I looked for the strain along [100] under uniaxial stress that gives SiGeO4 (Cmmm) a transverse strain of 0.32 %, allowing 0.03 % either way. The calculations use LDA in Quantum ESPRESSO 7.5. The available runs cover -2, -1, +1 and +2 % and nothing in between.

At +2 % the result is -0.25 %.

At this point the value was too low, and it is known that a crystal that is stretched in one direction usually shrinks across it. Following that, I tried +1 %, which gave -0.13 %.

The linear estimate from the last two points is -2.8 %. I take -2 % as the nearest available setting. It gives 0.30 %.

This lies close enough to the target of 0.32 %, and I stopped after three runs.